We want to know at which biaxial strain in the (001) plane the minimum optical phonon frequency of Rb2BrCl (P4/mmm) comes to 31.09 cm⁻¹, allowing a deviation of 1.00 cm⁻¹. Calculations with PBE in VASP give the answer. The runs can only be made at the following settings: -1.5, 0, +1.5 and +3 %.

We start at 0 %. This gives 39.35 cm⁻¹. We are above the target, but one run cannot tell us the direction. A second run at -1.5 % gives 43.89 cm⁻¹.

The last two runs define a straight line, which crosses the target at about +2.7 %. At +3 %, the nearest available setting, the result is 28.84 cm⁻¹. The target lies between the results at 0 % and +3 %, so the next run is at +1.5 %, between the two. It gives 34.45 cm⁻¹. No available setting meets the tolerance. The neighbouring settings +1.5 % and +3 % give results on either side of 31.09 cm⁻¹, and of these +3 % comes closest with 28.84 cm⁻¹. Interpolating linearly between them, the target would be reached at about +2.4 %.